Using PBEsol in SIESTA 5.4.2, we go through 11 crystals of space group P3m1 one by one, looking for a maximum zone-centre phonon frequency without LO shift of 477.3 cm⁻¹ within 20.0 cm⁻¹.

We already have the mean atomic mass for all candidates, as listed below.

```
candidate	mean atomic mass (u)
GaInP2	61.62
Al2PN	24.74
GaInAs2	83.60
B2SbN	39.35
TiNb2MoN4	48.21
AlGa2SbP2	58.36
Hg4Se3S	133.92
GaInN2	53.14
Si5Pb	57.94
MgHg2Te3	134.71
GaInSb2	107.02
```

Past results for crystals of space group P3m1 point the way: a higher mean atomic mass has mostly come with a lower maximum zone-centre phonon frequency without LO shift, and the choice follows from that.

Our first calculation is for Al2PN and gives 637.8 cm⁻¹. The value lies above the target, and GaInN2, whose mean atomic mass of 53.14 u is higher, is tried next. The result is 636.4 cm⁻¹. The result is too high, so the next mean atomic mass should be higher. GaInAs2 has 83.60 u. It gives 248.1 cm⁻¹. Following a straight line through the two latest results, we aim for a mean atomic mass of about 65.62 u. That points to GaInP2 (61.62 u), which gives 352.5 cm⁻¹. That is too low, so a crystal with a lower mean atomic mass is next: Si5Pb, whose mean atomic mass is 57.94 u. It gives 475.5 cm⁻¹. That matches the target of 477.3 cm⁻¹, and the search ends after five runs.